Goal: the share of Co replaced by Ni where Ti2CoW (P4/mmm)'s Debye temperature comes to 349.0 K, within 2.0 K. Calculations are done with r2SCAN in the unnamed plane-wave code. Runs are possible only at 0, 33.3, 66.7 and 100 %.

First run: 100 %. Result: 338.7 K.
The first value was too low, and it came from an end setting. Only one direction is open. The next run uses 33.3 % and gives 348.8 K.
This is within the tolerance of the target value. We stop here after two runs.